# Pressure needed for a chosen density in LaP (rock salt)

We look for the pressure at which LaP (rock salt) has a density of 5.423 g/cm³. A deviation of up to 0.020 g/cm³ is accepted. Each run is a PBEsol calculation with Quantum ESPRESSO. The list of possible settings is fixed: 0, 2, 4 and 8 GPa. Runs at other settings are not possible.

We start at 0 GPa. The result is 5.281 g/cm³. So far the result is too low. From physics, pressure raises the density. The next setting is chosen on the side this points to. 2 GPa gives 5.411 g/cm³. That is within the tolerance of the target. The search ends here.